The aim is to find the biaxial strain in the (10-10) plane at which TaNbC2 (P-6m2) has a volume per atom of 12.01 Å³, to within 0.02 Å³. The runs use PET-OMat-S in UPET. We can only run the calculations at 0, +0.75, +1.5 and +2.25 %.

First setting: 0 %. Result: 11.68 Å³. So far the result is too low. We know that stretching a crystal usually gives it more volume, so the next run uses +1.5 %. It gives 11.90 Å³.

A straight line through the last two runs reaches the target at about +2.25 %. The nearest available setting is +2.25 %, which gives 12.01 Å³. This meets the target of 12.01 Å³ within the tolerance. The search is complete.